**Finding the share of Pt replaced by Pd at which Pt2SiGe (Pm) reaches a target formation energy**

The goal is a formation energy of −0.5653 eV/atom for Pt2SiGe (Pm), within 0.0030 eV/atom, by adjusting the share of Pt replaced by Pd. The runs below were done with PBEsol in the unnamed plane-wave code. Runs can be set up at 0, 25, 62.5, 87.5 and 100 %, but not at any setting other than these.

I started at 62.5 %, which gives −0.5991 eV/atom. The value is below the target. With only one point the direction is unknown, so I tried 100 % next, which gives −0.5652 eV/atom. That is within tolerance of the target, so the search stops here.